I ask which of 15 crystals of space group Pm that contain selenium has a band gap of 1.177 eV, within 0.070 eV, and calculate the band gap for one candidate at a time with mBJ in VASP 6.6.1. Before these calculations I relaxed the crystal structures with a different method, PBEsol. Known beforehand is the mean atomic mass of each candidate. It is listed here.

```
candidate      mean atomic mass (u)
HgSnPb2Te3Se                    149
ZnCd3Te2Se2                     102
Rb2Se2SN2O3                      44
CdCu4HgSi2Se8                    78
Zn2Hg4Te3Se3                    129
MgZnSn2Se4                       80
ZnSnSe2                          86
Ge6Te2Se3S                       80
Zn6Cd2TeSeS6                     64
ZrHfTi2Se8                       83
Rb2Se3N2O3                       48
MnCdCu4Si2Se8                    69
MgZn3Se4                         67
ZnCdCu4Si2Se8                    70
Cd4Hg4SeS7                       97
```

In earlier results for crystals of space group Pm that contain selenium, crystals with a higher mean atomic mass mostly had a smaller band gap. I rely on this when picking the next candidate.

1. Beginning with CdCu4HgSi2Se8, I get 0.797 eV.
2. That is too low, so I turn to a crystal with a lower mean atomic mass: Zn6Cd2TeSeS6, whose mean atomic mass is 64 u. It gives 1.948 eV.
3. A straight line through the last two results puts the target at a mean atomic mass of about 73 u. Of the candidates left, ZnCdCu4Si2Se8 comes nearest with 70 u, and it gives 1.222 eV.

This is the crystal I was looking for.